## Selecting from crystals that contain magnesium by elastic constant C13

The task is to find, among 9 crystals that contain magnesium, a crystal whose elastic constant C13 is 27 GPa, to within 3 GPa. Each candidate is calculated in turn with PBE in VASP 6.6.1. For each candidate, the formation energy is known from earlier calculations:

\begin{tabular}{lrr}
\hline
candidate & structure & formation energy (eV/atom) \\
\hline
Rb2Mg2BiSb & P4mm & -0.525 \\
Mg2PCl & R3m & -0.860 \\
BaMg2P2 & P-3m1 & -0.948 \\
Mg2PCl & P3m1 & -1.076 \\
MgSiO3 & R32 & -2.615 \\
Mg4Te2SeS & P3m1 & -1.063 \\
MgHgS2 & P3m1 & -0.759 \\
MgZnGe2O6 & R3 & -1.845 \\
KMgSb & P4/nmm & -0.592 \\
\hline
\end{tabular}

The choice is guided by earlier results for crystals that contain magnesium. In these, a higher formation energy mostly comes with a lower elastic constant C13.

The search starts with MgSiO3, which gives 96 GPa.

This is above the target. A higher formation energy should help. Mg4Te2SeS has a formation energy of -1.063 eV/atom, and its result is 29 GPa.

That is close enough to 27 GPa, and the search ends with this crystal.